The question here is which of 12 crystals that contain cobalt has a mean nearest-neighbour distance of 2.091 Å, within 0.020 Å. We calculate the mean nearest-neighbour distance one candidate at a time with PBEsol in VASP.

We don't have to calculate the mean atomic mass. It is already known for all candidates:

```
candidate         mean atomic mass (u)
Co8PN (P-42m)                     51.6
MnFe3Co2 (P-3m1)                  56.7
V2Co3Si4 (P-3m1)                  43.4
CoIr2 (C2/c)                     147.8
AlCo2Pt (Pmmm)                    85.0
CoSn2 (I4/mcm)                    98.8
CoAg (P4/nmm)                     83.4
CoNi4Si5 (Cmmm)                   43.4
TiCo6W (P-6m2)                    73.2
VCo3 (I4/mmm)                     56.9
RbKCo2O3 (R-3m)                   41.5
MnFe6Co5 (Pmmm)                   57.1
```

Earlier results for crystals that contain cobalt show that those with a higher mean atomic mass mostly have a larger mean nearest-neighbour distance, and we use this to guide the choice. We begin with TiCo6W. The calculation gives 2.436 Å. Too high. RbKCo2O3, whose mean atomic mass is 41.5 u, is lower in mean atomic mass and gives 2.092 Å. That matches the target of 2.091 Å, and we can stop after two runs.